Goal of this search: a mean nearest-neighbour distance of 2.197 Å for Ba2NbSnO6 (P4/mmm), with a tolerance of 0.001 Å. The setting varied is biaxial strain in the (001) plane. Calculations use PBEsol in VASP 6.6.1. Each run must use one of the listed settings. These are -2.25, -1.5, -0.75 and 0 %.

The first run, at 0 %, gives 2.212 Å. We know that stretching a crystal usually moves its atoms apart. The current value is too high. This points to -1.5 % as the next setting. The result is 2.203 Å. By a straight line through the last two points, the target lies at about -2.50 %. The run at -2.25 %, the nearest setting, gives 2.197 Å. The search ends at -2.25 %. Its value of 2.197 Å lies within the tolerance. Total: three runs.